The task is to find the share of Mg replaced by Cd that brings the density of MgCu2 (I4_1/amd) to 9.1 g/cm³ within 0.2 g/cm³. To this end, calculations were performed with PBEsol in VASP 6.6.1. The available settings are limited to 0, 25, 50, 75 and 100 %, and calculations at intermediate values are not possible.

The initial run was made at 50 % and produced 7.7 g/cm³. To determine the direction of change, given that the value is too low, a second run was made at 100 %. It produced 9.4 g/cm³. The target is bracketed by the runs at 50 % and 100 %. An intermediate setting, 75 %, gives 8.6 g/cm³. The available settings do not permit a result within the tolerance. The results for 75 % and 100 %, which are adjacent, bracket the target of 9.1 g/cm³ without either falling inside the tolerance. The setting 100 % comes nearest, with 9.4 g/cm³, and linear interpolation gives an estimate of about 91 % for the target.

The following table records each of these runs in the sequence in which it was performed.

| share replaced (%) | density (g/cm³) |
|---|---|
| 50 | 7.7 |
| 100 | 9.4 |
| 75 | 8.6 |